The aim is to find the number of layers that brings the band gap of WSe2 (P6_3/mmc) to 1.520 eV, within 0.020 eV. Each run is an optB88-vdW calculation in CP2K. For reference, the available settings are 1, 2, 3 and 5 layers, and no others.

At 3 layers, the first calculation yields 1.217 eV.

With the value too low and only one point so far, we add a run at 2 layers, which gives 1.381 eV.

The target is still ahead in the same direction. A run at 1 layer gives 1.519 eV.

This falls within the tolerance, so the search is complete.